At what share of P replaced by As does the lattice parameter c of AlGa2P3 (I-4m2) reach 16.65 Å, within 0.03 Å? Calculations with PBEsol in the unnamed plane-wave code answer this. The choice of setting is limited to 0, 33.3, 50, 83.3 and 100 %.

The first setting tried is 0 %. It yields 16.34 Å. The result is too low, and the first run sat at the edge of the range. So only one direction is left. Running 50 % gives 16.65 Å. The target is 16.65 Å, and this result lies within the tolerance. We stop here.